We want the density of ZnGeN2 (Pna2_1) to come to 5.56 g/cm³, within 0.02 g/cm³, by changing the biaxial strain in the (001) plane. Calculations with MACE-MPA-0 in MACE 0.3.16 show when it does. Keep in mind that runs can be done at 0, +1.5, +3 and +4.5 % and nowhere in between.

The first run, at +1.5 %, gives 5.69 g/cm³. So far the result is too high. We know that stretching a crystal usually lowers its density, so we move to +3 % and get 5.57 g/cm³. This is within the tolerance, so the search stops here.